Which of 13 beryllium-doped crystals reaches a change in volume per atom of -1.74 %, within 0.02 %? To answer this, the change in volume per atom is calculated with PBEsol in GPAW 26.7.0, one candidate after another.

For each of the candidates, the distance to the site's neighbours is known from previous calculations, as summarised in the table that follows.

```
candidate    crystal structure                      defect  mean distance to neighbours (Å)
Li3BS3                    Pnma  Be-doped, cell of 28 atoms                            2.017
AlGa2As3                  P3m1  Be-doped, cell of 36 atoms                            2.279
AlAs               zinc blende  Be-doped, cell of 32 atoms                            2.279
Al2GaAs3                  C2/m  Be-doped, cell of 30 atoms                            2.505
Ga2SbAs                  P-4m2  Be-doped, cell of 32 atoms                            2.361
AlGa3Sb2As2              P-4m2  Be-doped, cell of 32 atoms                            2.420
AlGaIn2As4                 I-4  Be-doped, cell of 32 atoms                            2.279
Ga2InAs3                  Pmm2  Be-doped, cell of 24 atoms                            2.286
Al6As5P                   P3m1  Be-doped, cell of 36 atoms                            2.277
GaAl3As4                 P-43m  Be-doped, cell of 32 atoms                            2.279
GaAlAs2                   P3m1  Be-doped, cell of 36 atoms                            2.279
Ga6SbAs5                  P31m  Be-doped, cell of 36 atoms                            2.296
AlGa4As5                   I-4  Be-doped, cell of 40 atoms                            2.272
```

For beryllium-doped crystals, earlier results indicate that a larger distance to the site's neighbours mostly comes with a smaller change in volume per atom. This relation is used to direct the search.

For the first candidate, Be-doped Al6As5P, the result is -1.55 %.

The result lies above the target, so the next candidate should have a larger distance to the site's neighbours. This is Be-doped Ga6SbAs5, whose distance to the site's neighbours is 2.296 Å, and it yields -1.74 %.

The search therefore ends with this crystal, which matches the target of -1.74 % after two runs.